The density of Fe4Ni2PdPt (Pmm2) depends on the biaxial strain in the (100) plane. Runs with PBEsol in VASP 6.6.1 are used to find where it comes to 11.282 g/cm³, within 0.020 g/cm³. Runs can only be done at -4.5, -3, -1.5 and 0 %. Nothing in between is available.

A first run at 0 % gives a value of 11.008 g/cm³. The value so far is too low. Since stretching a crystal usually lowers its density, the next run moves to -3 %, which gives 11.270 g/cm³. That is close enough to the target of 11.282 g/cm³, so the search stops here after two runs.